Searching crystals of space group Cm for a target minimum direct gap

We search 10 crystals of space group Cm for one with a minimum direct gap of 2.82 eV, within 0.20 eV. Each candidate is calculated in turn with MS2 in GPAW. The crystal structures were relaxed beforehand with r2SCAN.

The mean atomic mass is already known for every candidate and is listed below.

```
candidate  mean atomic mass (u)
ZnGaCuSe3                  72.6
Ga8AsP7                    53.1
Sc2TiGeO7                  29.3
Al8AsP7                    31.7
Zn2TeS                     72.6
AlGaIn2O6                  42.2
In8AsP7                    75.6
KPH2SeO3                   24.9
Cd4TeSeS2                  90.0
YScGa4N6                   41.4
```

Among crystals of space group Cm, a higher mean atomic mass has in earlier results mostly gone with a smaller minimum direct gap, and we use this to pick the next candidate. Our first choice is Ga8AsP7, with a result of 1.84 eV. Too low, so we pick a lower mean atomic mass. For AlGaIn2O6, with 42.2 u, we get 1.81 eV. This goes against the rule of thumb, since AlGaIn2O6 moved away from the target. The mean atomic mass is clearly not the only factor, and the search goes on. We need a higher value, so we choose Sc2TiGeO7 with its lower mean atomic mass of 29.3 u. It gives 4.66 eV. A linear estimate from the last two results places the target near a mean atomic mass of 37.6 u. The closest remaining candidate is YScGa4N6, with 41.4 u. It gives 2.83 eV. This crystal is the one we were looking for.